The aim here is a volume per atom of 18.95 Å³ for Ga2S3 (Imm2), accurate to 0.10 Å³, and the setting to vary is the pressure. All runs use WC in SIESTA. It is worth stating the constraint explicitly: the only settings available for runs are 0, 2, 4 and 6 GPa.

Starting at 0 GPa, we find 21.25 Å³. The value so far is too high. Since pressure lowers the volume per atom, the next setting should lie on the side this indicates, and so we take 4 GPa, which gives 19.57 Å³. The straight line through the two most recent results crosses the target close to 5.5 GPa. So we run at 6 GPa, the nearest setting, and get 18.98 Å³. This result is within the tolerance, so the search is finished.

The following table gathers the runs from the preceding steps, kept in their original order.

| pressure (GPa) | volume per atom (Å³) |
|---|---|
| 0 | 21.25 |
| 4 | 19.57 |
| 6 | 18.98 |